# Searching crystals of space group P6_3/mmc for a target transverse speed of sound

Target: a transverse speed of sound of 2.49 km/s, within 0.07 km/s, among 11 crystals of space group P6_3/mmc. Candidates were calculated one by one with SevenNet-0 in SevenNet 0.13.0.

The mean atomic mass is already known for each candidate:

```
candidate  mean atomic mass (u)
Zn2Ga2O5                  38.91
Al                        26.98
LiTaO2                    54.97
Hf2GaC                   109.68
Zn2Al2O5                  29.41
Cu2AuSn3                 113.37
AlInS3                    47.60
ScAlCd4O7                 48.74
Ta3Al3C5                  62.17
Zn2In2O5                  48.93
TiNi2Sb                   71.75
```

Going by earlier results for crystals of space group P6_3/mmc, candidates with a higher mean atomic mass should mostly have a lower transverse speed of sound, so the choice is made on that basis.

1. Starting with Zn2In2O5, we obtain 2.60 km/s.
2. That is too high, so next is a crystal with a higher mean atomic mass: LiTaO2, at 54.97 u. It gives 2.45 km/s.

That identifies the crystal sought, and no further candidates are needed.